### Looking through crystals of space group Imm2 that contain phosphorus for the target band gap

We go through 10 crystals of space group Imm2 that contain phosphorus one at a time, computing the band gap with AM05 in VASP 6.6.1, until one lands within 0.1 eV of 0.8 eV. The table below gives the mean atomic mass, known in advance, for each candidate.

```json
[
  {"candidate": "Ga3P2N", "mean atomic mass (u)": 47.5},
  {"candidate": "Nb2AsP", "mean atomic mass (u)": 72.9},
  {"candidate": "Al3P2N", "mean atomic mass (u)": 26.2},
  {"candidate": "B3P2N", "mean atomic mass (u)": 18.1},
  {"candidate": "In3Sb2P", "mean atomic mass (u)": 103.2},
  {"candidate": "In3SbAsP", "mean atomic mass (u)": 95.4},
  {"candidate": "B3PN2", "mean atomic mass (u)": 15.2},
  {"candidate": "Al3Sb2P", "mean atomic mass (u)": 59.2},
  {"candidate": "Ga3Sb2P", "mean atomic mass (u)": 80.6},
  {"candidate": "Al2Ga2InP5", "mean atomic mass (u)": 46.3}
]
```

The choice follows a trend from earlier results: in crystals of space group Imm2 that contain phosphorus, the mean atomic mass and band gap mostly move in opposite directions, so a higher mean atomic mass points to a smaller band gap.

1. Starting candidate In3Sb2P. Result: 0.0 eV.
2. Below target, so a lower mean atomic mass is next: Al2Ga2InP5 (46.3 u) gives 1.4 eV.
3. From the last two results, a straight line places the target at a mean atomic mass of about 70.7 u. Nb2AsP, with 72.9 u, lies closest and yields 0.0 eV.
4. A straight line through the last two results puts the target at a mean atomic mass of about 57.7 u. Of the candidates left, Al3Sb2P comes nearest (59.2 u) and gives 0.8 eV.

This crystal is the one the search looks for, so it stops here.